For Te5Se7 (P1), the biaxial strain in the (001) plane is sought at which its strain normal to the plane comes to 3.09 %, within 0.30 %, by means of PBEsol calculations performed with GPAW. Calculations are available only at -2, -1, +1 and +2 %, so the answer can be given only in terms of these settings.

Starting at +1 %, the first run returns -1.29 %.

It is established that a crystal that is stretched in a plane usually gets thinner across it. As the value found up to this point is too low, the search continued at -2 %, where the calculation gave 3.17 %.

This lies within the tolerance of the target, and the search therefore ends here.

If one interpolates between the runs, exactly 3.09 % is expected at about -1.95 %.